The question here is at which strain along [001] under uniaxial stress the volume per atom of NaCrO2 (C2/m) reaches 10.15 Å³, to within 0.01 Å³. We answer it with PBEsol calculations in VASP 6.6.1. The calculations can only be run at the following settings: -1.5, 0, +1.5 and +3 %.

A first run at 0 % returns 10.00 Å³.

The result so far is too low. Since stretching a crystal usually gives it more volume, the next setting should lie on the side that corrects this, so we ran +3 %, which gave 10.15 Å³. The value is within the tolerance, which completes the search after two runs.